Matching a target maximum zone-centre phonon frequency without LO shift within a set of crystals with the rock-salt structure

Among 8 crystals with the rock-salt structure, we look for one with a maximum zone-centre phonon frequency without LO shift of 73.38 cm⁻¹, within 7.00 cm⁻¹, calculating the maximum zone-centre phonon frequency without LO shift with PBE+D3(BJ) in Quantum ESPRESSO for one candidate at a time. Each candidate's volume per atom is already available from earlier calculations, and we list these values here.

<table>
<tr><th>candidate</th><th>volume per atom (Å³)</th></tr>
<tr><td>CsBr</td><td>47.9</td></tr>
<tr><td>CsCl</td><td>42.2</td></tr>
<tr><td>NaH</td><td>13.2</td></tr>
<tr><td>CsF</td><td>27.6</td></tr>
<tr><td>MgS</td><td>17.1</td></tr>
<tr><td>AgI</td><td>27.4</td></tr>
<tr><td>CsI</td><td>57.1</td></tr>
<tr><td>NaCl</td><td>21.8</td></tr>
</table>

Earlier work on crystals with the rock-salt structure shows that their volume per atom and maximum zone-centre phonon frequency without LO shift mostly move in opposite directions: a larger volume per atom tends to mean a lower maximum zone-centre phonon frequency without LO shift. This informs our choice.

The first candidate is CsI, with a maximum zone-centre phonon frequency without LO shift of 62.86 cm⁻¹.

Since the value is too low, the next candidate should have a smaller volume per atom. We chose CsBr, with 47.9 Å³, and found 72.62 cm⁻¹.

That result lies within the tolerance, which makes this crystal the one sought. The search took two runs in total.